One at a time, candidates from 8 crystals of space group C222 are calculated with SCAN in GPAW until one shows a band gap of 1.76 eV, within 0.07 eV. All structures used here had first been relaxed with r2SCAN. Below, each candidate is listed with its mean atomic mass, which is already known.

| candidate | mean atomic mass (u) |
|---|---|
| YNb2V4Sn6 | 91.6 |
| Ta2NbSi6 | 69.3 |
| Al6AsP5 | 32.6 |
| Ga6AsP5 | 54.0 |
| Ta2WSi6 | 79.4 |
| Ta2MoSi6 | 69.6 |
| In6AsP5 | 76.6 |
| Ge2SnO6 | 40.0 |

Among crystals of space group C222, a higher mean atomic mass has mostly gone together with a smaller band gap in earlier results, and the choice of candidates follows this trend. The calculation for the first candidate, Ta2NbSi6, yields 0.00 eV. Since the value is too low, Ge2SnO6 is chosen next for its lower mean atomic mass of 40.0 u. It yields 3.16 eV. A straight line through the last two results suggests a mean atomic mass near 53.0 u. Ga6AsP5, at 54.0 u, is the nearest remaining candidate and yields 1.77 eV. The result agrees with 1.76 eV within the tolerance, which identifies this crystal as the one sought.